Among 14 crystals of space group I4/mmm, one with a Young's modulus of 89.59 GPa, within 10.00 GPa, was sought. Each candidate was calculated in turn with PET-OMAD-S in UPET 0.3.1. Each candidate's mean nearest-neighbour distance, known from previous calculations, is shown in the table below.

| candidate | mean nearest-neighbour distance (Å) |
|---|---|
| ZrBe12 | 2.18 |
| Al3W2 | 2.62 |
| ZrTa2Nb2N5 | 2.18 |
| YNi2B2C | 1.85 |
| YSc2GaN4 | 2.17 |
| LaIr2Si2 | 2.56 |
| Al4Ag3 | 2.80 |
| Sc3GaN4 | 2.19 |
| Hf2TiC3 | 2.20 |
| Sc4AlN5 | 2.14 |
| Ba3Lu2S6 | 2.67 |
| KCu2Se2 | 2.62 |
| KRh2P2 | 2.53 |
| BaAl4 | 2.84 |

For crystals of space group I4/mmm, a larger mean nearest-neighbour distance had mostly gone with a lower Young's modulus in earlier results, and this was used to decide which candidate to try.

KCu2Se2 came first and gave a Young's modulus of 43.45 GPa.

This was too low, so a crystal with a smaller mean nearest-neighbour distance came next: KRh2P2, whose mean nearest-neighbour distance was 2.53 Å. It gave 90.36 GPa.

This crystal met the target within the tolerance, so the search ended here.